**Biaxial strain in the (10-10) plane needed for a chosen Fermi velocity in InCuAgSn (P3m1)**

Which biaxial strain in the (10-10) plane brings the Fermi velocity of InCuAgSn (P3m1) to 9.625 ×10⁵ m/s? We accept results within 0.010 ×10⁵ m/s. Each run is done with CP2K at the LDA level. Runs can be done at 0, +1, +2 and +3 % and nowhere else. Any answer has to come from one of these settings.

Run 1 is at +2 % and gives 9.752 ×10⁵ m/s. This is too high. One run does not show which way to go, so we try 0 % next. It gives 9.896 ×10⁵ m/s. A linear estimate from the last two points puts the target near +3.8 %. We run +3 %, the closest setting. It gives 9.631 ×10⁵ m/s. That is close enough to 9.625 ×10⁵ m/s. We stop after three runs.